**The biaxial strain in the (0001) plane at which HfSeS (P3m1) reaches a given band gap**

For HfSeS (P3m1), the band gap should be 0.243 eV, within 0.020 eV. Which biaxial strain in the (0001) plane gives this? LDA calculations in Elk 10.4.9 are used to find out. Before these calculations, the structures were relaxed with PBE+D3(BJ). We can run the calculation at -1, 0, +1 and +2 % only.

At 0 %, the first run gives 0.396 eV. The result is too high. To find which way to go, the next run is at +1 %. It gives 0.544 eV. Draw a straight line through the last two results. It meets the target near −1.0 %. So the next run is at −1 %, which gives 0.241 eV. The value lies within the tolerance, so we stop.